We run SevenNet with SevenNet-l3i5 on Nd2AlGaO6 (R-3) and change the biaxial strain in the (0001) plane until the volume per atom lands on 11.8 Å³, within 0.1 Å³. The settings we can actually compute are -1.5, 0, +1.5 and +3 %, and that is the full list.

At -1.5 %, our first calculation gives 11.1 Å³. Right now we are too low. Here the physics helps: stretching a crystal usually gives it more volume. That points us to +1.5 %, which gives 11.6 Å³. Fitting a straight line to the last two results, we land at roughly +2.7 %. The closest setting is +3 %, and there we get 11.8 Å³. This one lands close enough to 11.8 Å³, inside the tolerance, and the search ends.

The table below lists every run from above, in the order we ran them.

```
strain (%),volume per atom (Å³)
-1.5,11.1
1.5,11.6
3,11.8
```